### On the choice of share of As replaced by P that gives NaScAg2As2 (P-62m) a desired lattice parameter c

The question here is at which share of As replaced by P the lattice parameter c of NaScAg2As2 (P-62m) reaches 8.358 Å, within 0.010 Å, and calculations with PBE in GPAW 26.7.0 are used to answer it. It should be kept in mind that the available settings are restricted to 0, 33.3, 50, 83.3 and 100 %, and no calculation can be performed between or beyond them.

A first calculation at 100 % yields 8.328 Å.
Since the first run used a boundary setting and fell short of the target, there was no choice about the direction in which to proceed. The following run, with 83.3 %, gave 8.355 Å.
This meets the target 8.358 Å within the tolerance, which concludes the search after two runs.